Choice of thickness of a film with (11-20) faces for a set mean nearest-neighbour distance of CrN (WC type)

The question is at which thickness of a film with (11-20) faces the mean nearest-neighbour distance of CrN (WC type) reaches 1.9549 Å, within 0.0020 Å. Calculations with PBE in VASP answer it. Each run must use one of the settings 5.4, 6.7, 8 and 9.4 Å.

Starting at 9.4 Å gives a value of 1.9708 Å.

The opening run used the extreme setting at one end. Its value lay above the target. The remaining candidates all lie on one side of it. Of these, 8 Å comes next. It yields 1.9652 Å.

The last step went the right way but not far enough. The next run is further on, at 5.4 Å. It gives 1.9292 Å.

The target falls between the runs at 5.4 Å and 8 Å. The next run is placed at 6.7 Å. The result is 1.9542 Å.

This value counts as a match for the target of 1.9549 Å. The search ends here.